**The band gap of crystals that contain iron: a screening for a target value**

Among 8 crystals that contain iron, the aim is to find one with a band gap of 4.0 eV, within 0.1 eV. The band gap is calculated with B3LYP in VASP, one candidate at a time. Before these calculations, all structures had been relaxed with PBEsol.

For each candidate the mean atomic mass is known in advance, as listed below.

```
candidate        mean atomic mass (u)
FeSO4 (Pnma)                    25.32
Zn2FeH6 (Fm-3m)                 21.41
Ca2FeH6 (Fm-3m)                 15.78
Sc2FeSbO6 (Cm)                  36.35
Mg2FeH6 (Fm-3m)                 12.28
FeSe2 (Pnnm)                    71.26
Sr2FeH6 (Fm-3m)                 26.35
Sc2FeBiO6 (Cm)                  45.07
```

Earlier results for crystals that contain iron show that the mean atomic mass and the band gap mostly move in opposite directions. This trend guides the choice of candidates. For the first candidate, Sc2FeSbO6, the band gap is 2.5 eV. This result is too low. A crystal with a lower mean atomic mass is taken next. This is Mg2FeH6, with a mean atomic mass of 12.28 u, and it gives 4.6 eV. Drawing a straight line through the two latest results gives a mean atomic mass of roughly 19.16 u. Among those left, Zn2FeH6 lies nearest, at 21.41 u. It yields 4.4 eV. The target lies below this value. The next crystal should have a higher mean atomic mass, and Sr2FeH6, at 26.35 u, is chosen. Its result is 4.0 eV. This crystal is therefore the one sought, and the search ends.